## Matching a required in-plane stress of SiGe4 (Imma) through the biaxial strain in the (001) plane

For SiGe4 (Imma), the biaxial strain in the (001) plane was varied to bring the in-plane stress to 3.5 GPa, within 0.4 GPa. Each run was a PBEsol calculation in VASP 6.6.1. Calculations could be done only for the settings -3, -1.5, +1.5 and +3 %, and no values between or beyond these were available.

The search began at −3 %, with a result of −4.6 GPa. At this point the value was too low. From physics, more stretching needs more tensile stress. Following this, −1.5 % was run next and gave −2.2 GPa.

A linear estimate based on the last two runs gave about +2.1 %. The run at the nearest available setting, +1.5 %, gave 1.9 GPa. The last two runs, joined by a straight line, pointed to about +2.7 %. Since the nearest available setting was +3 %, the run was made there. It gave 3.6 GPa. The result was within the tolerance, and the search ended here after four runs.